## Reaching a wanted volume per atom in AlGaO3 (R32): a scan of the biaxial strain in the (11-20) plane

Calculations with MACE-MPA-0 in MACE are used to find the biaxial strain in the (11-20) plane at which AlGaO3 (R32) has a volume per atom of 9.062 Å³, to within 0.020 Å³. At settings other than -3.6, -2.4, -1.2 and 0 %, no runs could be done.

The first run, at 0 %, gives 9.353 Å³. Up to this point the value was too high. It is known that stretching a crystal usually gives it more volume, so the search moved to -2.4 % and obtained 9.063 Å³. This meets the target within the tolerance, which ended the search.